Here the aim was a surface energy of 1.8 J/m², within 0.1 J/m², among 11 films with (11-20) faces. Each candidate was calculated in turn at the PBE level in VASP.

Below, the candidates are listed together with their mean nearest-neighbour distance, taken from earlier calculations.

| candidate | crystal structure | film | mean nearest-neighbour distance (Å) |
|---|---|---|---|
| InAgSn(11-20) | P3m1 | 5.1 Å | 2.9304 |
| CdSnP2(11-20) | R3m | 6.3 Å | 2.5033 |
| PdTeSe(11-20) | P3m1 | 9.8 Å | 2.5343 |
| Al2InSb2As(11-20) | P3m1 | 4.4 Å | 2.5827 |
| IrRuSi4(11-20) | R-3m | 8.0 Å | 2.4192 |
| TaAlSiC(11-20) | R3m | 7.6 Å | 2.1406 |
| AlIn4As5(11-20) | R3m | 4.3 Å | 2.5659 |
| NbN(11-20) | WC type | 7.4 Å | 2.1477 |
| Mg2BeCd2Te5(11-20) | R3m | 6.8 Å | 2.6810 |
| ZnBeTeS(11-20) | R3m | 5.9 Å | 2.2426 |
| ZnTe(11-20) | wurtzite | 4.4 Å | 2.5929 |

The choice of the next candidate was based on earlier results for films with (11-20) faces, in which a larger mean nearest-neighbour distance mostly accompanies a lower surface energy.

With Mg2BeCd2Te5(11-20) as the first candidate, the surface energy is 0.2 J/m². Being too low, the value calls for a smaller mean nearest-neighbour distance. For ZnBeTeS(11-20), with 2.2426 Å, the result is 0.1 J/m². Against the expected trend, ZnBeTeS(11-20) moved the result further from the target. Since the mean nearest-neighbour distance does not account for everything, we continued. Next, TaAlSiC(11-20) was chosen for its smaller mean nearest-neighbour distance of 2.1406 Å, since the previous value was too low. It yields 1.8 J/m². No other candidates were needed, because this crystal meets the target of 1.8 J/m² within the tolerance.